We search 13 crystals with the rock-salt structure for one with a minimum direct gap of 4.5 eV, within 0.3 eV, and calculate the minimum direct gap with GLLB-SC in GPAW for one candidate at a time. We relax the crystal structures with PBE before these calculations.

For every candidate, the mean atomic mass is known in advance. The table lists it.

| candidate | mean atomic mass (u) |
|---|---|
| PbTe | 167.4 |
| SrTe | 107.6 |
| MgSe | 51.6 |
| CaS | 36.1 |
| MgO | 20.2 |
| LiF | 13.0 |
| NaCl | 29.2 |
| LiBr | 43.4 |
| MgS | 28.2 |
| PbSe | 143.1 |
| AgBr | 93.9 |
| LiH | 4.0 |
| AgI | 117.4 |

The choice follows a trend from earlier results for crystals with the rock-salt structure: where the mean atomic mass is higher, the minimum direct gap is mostly smaller.

The search begins with LiH. Its minimum direct gap is 6.4 eV. Too high. We therefore turn to NaCl, whose mean atomic mass is higher at 29.2 u, and obtain 9.4 eV. Against the rule of thumb, NaCl takes us further from the target. The mean atomic mass is clearly not all that counts, and we go on. To bring the value down, we take SrTe, a crystal with a higher mean atomic mass of 107.6 u. The result is 4.2 eV. SrTe meets the target with 4.2 eV, after three runs.